**Finding the right electron affinity among sheets that contain selenium**

We looked among 10 sheets that contain selenium for one whose electron affinity came to 3.818 eV, within 0.040 eV, calculating one candidate after another with PBEsol+D3(BJ) in GPAW. Before these calculations, the crystal structures had been relaxed with PBE+D3(BJ).

For each candidate, the band gap was known from previous calculations. These values are collected in the following table.

| candidate | form | band gap (eV) |
|---|---|---|
| GaInSe2 | 4 layers | 0.6 |
| Bi2TeSe2 | 2 layers | 0.7 |
| GeSn2Se6 | single layer | 0.3 |
| Sb4Se3S3 | single layer | 0.5 |
| InSe | turned 180°, Se over a hollow | 0.9 |
| Bi2Sb4Te3Se6 | 2 layers | 0.5 |
| Bi2Sb4Te6Se3 | single layer | 0.8 |
| Bi2Se2S | parallel, Se over Bi | 0.6 |
| SnSeS | single layer | 0.9 |
| GeAsSe | 3 layers | 1.5 |

This rule held for sheets that contain selenium in earlier results: those with a larger band gap mostly had a smaller electron affinity. It shaped the order of the search. The search began with GeSn2Se6, which gave 5.501 eV. The value was too high, pointing to a larger band gap. The next candidate, InSe with 0.9 eV, gave 4.511 eV. Too high, and the search moved to a larger band gap, choosing GeAsSe (1.5 eV), which gave 3.798 eV. This crystal met the target, and the search ended there.